Search over pressure for a target density of CoPtW2 (Pmm2)

Target: a density of 18.435 g/cm³ for CoPtW2 (Pmm2), within 0.020 g/cm³. Parameter: pressure. Method: PET-MAD-S 1.6 in UPET. Calculations are available only at the following settings: 0, 2, 4 and 8 GPa.

The search starts at 8 GPa, with a result of 18.682 g/cm³. Given that the present value is too high and that pressure raises the density, the appropriate next setting is 4 GPa. It gives 18.448 g/cm³. The deviation from the target is within the tolerance, which ends the search.